Among 10 crystals that contain tin, one with a volume per atom of 18.96 Å³, within 0.60 Å³, is sought. Candidates are calculated one at a time with PBEsol in Quantum ESPRESSO. Each candidate's mean atomic mass, known beforehand, is given below.

```
candidate,mean atomic mass (u)
GeSnSeS3 (P1),61
CdSnSe2 (P-4m2),97
WSi2SnO8 (I-4m2),41
Ge11Sn (P3m1),76
Si2Ge3Sn (Cc),65
Ru2Sn3 (P-4c2),112
Sn2Pb4Sb2O13 (Imm2),72
Sc3SnB (Pm-3m),53
CaTiSnPbO6 (F-43m),51
CdCu2SnSe4 (I-42m),84
```

Among crystals that contain tin, a higher mean atomic mass has mostly come with a larger volume per atom in earlier results, which guides the selection. Starting with CdCu2SnSe4, the result is 24.02 Å³. Since the result is too high, Si2Ge3Sn is taken next, with its lower mean atomic mass of 65 u. It gives 23.37 Å³. Since the result lies above the target, the next candidate should have a lower mean atomic mass. The choice is CaTiSnPbO6 (51 u), giving 12.48 Å³. A straight line through the last two results puts the target at a mean atomic mass of about 59 u. Of the crystals left, GeSnSeS3 comes nearest, at 61 u, and gives 26.27 Å³. The last two results, joined by a straight line, point to a mean atomic mass of about 56 u. Of the remaining crystals, Sc3SnB, with 53 u, is closest and gives 19.45 Å³. This is the crystal in question, and no further candidates need be examined.